**Biaxial strain in the (001) plane as a means of setting the volume per atom of Si5GeN8 (Pm)**

Calculations with PET-MAD-S 1.6, run in UPET 0.3.1, are used to locate the biaxial strain in the (001) plane at which the volume per atom of Si5GeN8 (Pm) comes to 10.07 Å³, with a tolerance of 0.03 Å³. Calculations are available at -4.5, -3, -1.5 and 0 % and at no other settings.

At 0 %, the starting point, the result is 10.70 Å³. So far the result is too high. It is known that stretching a crystal usually gives it more volume, and this points the search toward -3 %. The value there is 10.28 Å³. Drawing a straight line through the two latest points, one expects the target at roughly -4.5 %. At -4.5 %, the nearest setting available, the calculation gives 10.07 Å³. Since this falls within the tolerance, the search is complete.